**The biaxial strain in the (001) plane that gives AlGa2SbAs2 (I-4m2) a chosen maximum zone-centre phonon frequency without LO shift**

At which biaxial strain in the (001) plane does the maximum zone-centre phonon frequency without LO shift of AlGa2SbAs2 (I-4m2) reach 347 cm⁻¹? A deviation of 1 cm⁻¹ is allowed. The runs use PBE in VASP. The settings at which a calculation may be performed are restricted to -0.5, 0, +0.5 and +1 %.

The first result is 344 cm⁻¹. It comes from the run at 0 %. The value is below the target. The direction is not yet known. A second run at +0.5 % gives 341 cm⁻¹. Draw a straight line through the last two results. It meets the target near -0.50 %. The closest setting is -0.5 %, which gives 347 cm⁻¹. The target is met within the tolerance. That ends the search after three runs.